Calculations with PET-OMat-S+D3(BJ) in UPET were used to find the strain along [0001] under uniaxial stress that brings the volume per atom of ZnSnO3 (R-3) to 11.68 Å³ within 0.01 Å³. Calculations are available only at -1, -0.5, 0, +0.5 and +1 %.

A first run was made at -0.5 %. It gives 11.64 Å³. It is known that stretching a crystal usually gives it more volume. As the value so far is too low, the next run used 0 % and yielded 11.67 Å³. The deviation from the target of 11.68 Å³ is within the tolerance, and the search ends after two runs.